# Tuning the volume per atom of MnNi (CsCl type) through the pressure

The aim of this part of the work was to locate the pressure for which the volume per atom of MnNi (CsCl type) equals 10.79 Å³ within a tolerance of 0.05 Å³. The calculations were carried out with PBEsol in VASP. Since runs are possible only at 0, 5, 10, 15 and 20 GPa, the answer is restricted to these values.

The first calculation, at 0 GPa, gives 11.83 Å³. It is known that pressure lowers the volume per atom. As the current result was too high, this pointed to 10 GPa as the next setting, and the run there gave 11.24 Å³. The direction of the last step was correct, but its size was insufficient. A run further along, at 15 GPa, gives 11.00 Å³. Drawing a straight line through the last two points suggests that the target is reached at roughly 19.4 GPa. At the nearest available setting, 20 GPa, the calculation yields 10.78 Å³. This value lies within the tolerance, so the search was complete after four runs.